At which thickness of a film with (001) faces does the work function of Al (fcc) reach 4.439 eV, give or take 0.007 eV? Calculations with LDA in VASP can answer that. Results can be obtained for 6, 8, 10 and 12 Å and nothing in between.

We start at 6 Å and get 4.536 eV. The opening run sat at one end of the range of settings, and its value was too high. With only one direction left to explore, we move to 8 Å, which produces 4.439 eV. That is close enough, and the search ends.